The aim is to find, among 13 crystals of space group I4_1md, one with an elastic constant C11 of 446.59 GPa, within a tolerance of 20.00 GPa. The calculations use PET-OMat-S in UPET and are done one candidate at a time. Earlier calculations give the mean nearest-neighbour distance for every candidate, as shown in the following table.

\begin{tabular}{lr}
\hline
candidate & mean nearest-neighbour distance (Å) \\
\hline
TaP & 2.533 \\
NbN & 2.238 \\
B2TeS2 & 2.006 \\
ScTaO4 & 1.996 \\
LaInAs & 2.936 \\
TiMoN & 2.036 \\
YRhAs & 2.636 \\
VGeO4 & 1.913 \\
ZrNbCN & 2.243 \\
TiNbCN & 2.146 \\
NbP & 2.548 \\
HfNbCN & 2.235 \\
NbAs & 2.636 \\
\hline
\end{tabular}

For crystals of space group I4_1md, earlier results suggest that a larger mean nearest-neighbour distance usually comes with a lower elastic constant C11, and the search follows this.

First we calculate TiMoN, which gives 386.69 GPa.

The value lies below the target. The next candidate, VGeO4, has a smaller mean nearest-neighbour distance of 1.913 Å and yields 447.12 GPa.

This crystal is the one the search was for. It took two runs to find it.